I looked for the biaxial strain in the (001) plane at which GeO2 (rutile) has a density of 6.02 g/cm³, allowing 0.01 g/cm³ either way, and used rigid-ion Morse in LAMMPS 22 Jul 2025 for every run. Runs can be done at 0, +0.8, +1.6 and +2.4 % and at no other setting.

I started at 0 %, which gave 6.16 g/cm³.
The value so far is too high. Since stretching a crystal usually lowers its density, I moved to +0.8 %, which gave 6.09 g/cm³.
A linear estimate from the last two runs points to about +1.60 %. I used +1.6 %, the closest available setting, and it gave 6.02 g/cm³.
Since this lies within the tolerance, no further runs were needed. The search took three runs in total.